Using VASP 6.6.1 with PBEsol, runs at several values of the biaxial strain in the (001) plane are made until the electronic permittivity of SnSiO4 (Cmmm) is within 0.008 of 4.170. Runs are available only at the following settings: -2, -1, 0, +1 and +2 %.

The first calculation is done at -1 % and comes out at 4.039. Since the result lies below the target and one run says nothing about the trend, a second run is made at 0 %. It yields 4.078. The last two runs, joined by a straight line, give an estimate of about +2.4 %. The next run therefore goes to +2 %, the nearest available setting, giving 4.170. That is within the tolerance of the target, so the search ends after three runs in total.